### Thickness of a film with (001) faces and the minimum direct gap of MgZnO2 (I4_1/amd)

The target was a minimum direct gap of 2.796 eV, within 0.008 eV, for MgZnO2 (I4_1/amd), to be reached by choosing the thickness of a film with (001) faces. The calculations were done with PBEsol in GPAW. Runs were possible only at 4.3, 6.4, 8.5 and 10.6 Å.

The first calculation was done at 6.4 Å and gave 2.758 eV.
The value was below the target. With only one run the direction was unknown, so a second run followed at 10.6 Å, giving 2.833 eV.
With the target between the values at 6.4 Å and 10.6 Å, the next setting was 8.5 Å, which gave 2.795 eV.
The result matched the target of 2.796 eV within the tolerance, and no further runs were made.

Every run mentioned above appears in the table below, in the order it was made.

| thickness (Å) | minimum direct gap (eV) |
|---|---|
| 6.4 | 2.758 |
| 10.6 | 2.833 |
| 8.5 | 2.795 |